Our task is to find a crystal. It should have a band gap of 2.09 eV, within 0.10 eV. The candidates are 13 crystals that contain aluminium, and we calculate them one by one with r2SCAN in GPAW. All structures had been relaxed in advance. That relaxation used PBEsol, a different method. Each candidate has a known mean atomic mass. The following table lists them.

| candidate | structure | mean atomic mass (u) |
|---|---|---|
| YAl4BN6 | P3m1 | 24.31 |
| Na2AlCoO4 | C2/m | 24.49 |
| Al2GaAs3 | I-4m2 | 58.08 |
| Al4SbP3 | P-43m | 40.33 |
| Al2GaAs2P | Cm | 50.75 |
| AlIr2W | Heusler | 148.82 |
| Al2GaAs3 | Cc | 58.08 |
| LiAl | WC type | 16.96 |
| Ti2Al3IrRu4 | P4mm | 77.32 |
| AlBN2 | P3m1 | 16.45 |
| Na4AlAgSn2 | C2/m | 58.03 |
| ScVAl2 | Pmmm | 37.47 |
| Al3Cu2Ir | Cmmm | 66.71 |

Here is a useful pattern from earlier results. Among crystals that contain aluminium, the band gap is mostly smaller when the mean atomic mass is higher. This guides the search. Our first choice is ScVAl2. For it we obtain 0.00 eV. This falls short of the target. Next we look for a lower mean atomic mass. We take AlBN2, whose mean atomic mass is 16.45 u. It yields 4.84 eV. A linear estimate from the last two results places the target near a mean atomic mass of 28.39 u. The closest remaining candidate is Na2AlCoO4, at 24.49 u, giving 2.13 eV. So this crystal matches the target of 2.09 eV. We can stop the search now.